Goal: among 15 crystals that contain indium, find one with a shear modulus of 85 GPa (tolerance 5 GPa). Each candidate is calculated separately in UPET 0.3.1 at the PET-OMat-S+D3(BJ) level. The table below gives the volume per atom of the candidates as found in earlier calculations.

| candidate | volume per atom (Å³) |
|---|---|
| ZnAlInSe4 (I-4) | 24.96 |
| Al2In2Se3S (P3m1) | 25.75 |
| In4Cu4Te3SeS4 (P1) | 24.36 |
| Ga2InN3 (P3m1) | 12.89 |
| Al2GaIn3P6 (P3m1) | 22.79 |
| ScAlIn2N4 (R3m) | 11.21 |
| AlIn3S6 (R3) | 20.74 |
| Sc4InN5 (C2/m) | 11.51 |
| In5AsP4 (Imm2) | 26.14 |
| GaIn5As6 (Cm) | 27.59 |
| Sc7InN8 (P2/m) | 11.41 |
| TaInC2 (P6_3mc) | 15.27 |
| Ga6In6Te5SeS6 (P31m) | 27.59 |
| YAlIn2N4 (Ama2) | 14.76 |
| Al4GaInP6 (P3m1) | 21.05 |

For crystals that contain indium, earlier results link a larger volume per atom with a lower shear modulus in most cases. Candidates are picked with this in mind.

1. For Al2In2Se3S, taken first, the shear modulus is 18 GPa.
2. The result lies below the target. The next candidate therefore has a smaller volume per atom: TaInC2, at 15.27 Å³, which gives 44 GPa.
3. To bring the value up, Sc7InN8 is chosen (volume per atom 11.41 Å³, smaller). Result: 145 GPa.
4. On a linear estimate, the required volume per atom is about 13.70 Å³. The nearest remaining crystal, Ga2InN3 with 12.89 Å³, gives 83 GPa.

This crystal fits the target, and the search ends after four runs.